Here there are 9 crystals that contain sulfur, and the goal is the one whose density comes to 5.08 g/cm³, within 0.10 g/cm³. Each candidate is calculated separately with PBEsol, using SIESTA.

Here is the mean atomic mass for each candidate, known before we start:

```
candidate           mean atomic mass (u)
Mg4Zn4Se3S5 (R3m)                  47.25
SnPbSeS (P4/mmm)                  109.24
AlFeAs2S6 (R3m)                    42.50
Lu2ScGaS6 (P-6m2)                  65.70
Ga4Si2SeS (I-4)                    55.76
Li4InAg3S4 (P-43m)                 49.54
Cr4AlCuS8 (F-43m)                  39.64
InTlSeS (P4/mmm)                  107.56
BaCu2S2 (I4/mmm)                   65.71
```

Among earlier results for crystals that contain sulfur, those with a higher mean atomic mass mostly have a higher density, so that is what guides the choice here.

The first candidate is Lu2ScGaS6, with a density of 4.87 g/cm³.

We're below the target, so we pick InTlSeS, whose mean atomic mass of 107.56 u is higher. That gives 7.27 g/cm³.

The linear estimate from the last two results is a mean atomic mass of about 69.36 u. Of those left, BaCu2S2 is nearest, with 65.71 u, and it comes out at 5.87 g/cm³.

We were aiming for 5.08 g/cm³, and combining everything computed so far with the rule we searched by, the wanted crystal should have a mean atomic mass between 65.70 u and 65.71 u. The trouble is that no untried candidate lies in that range. Across three runs, the closest value was 4.87 g/cm³, for Lu2ScGaS6.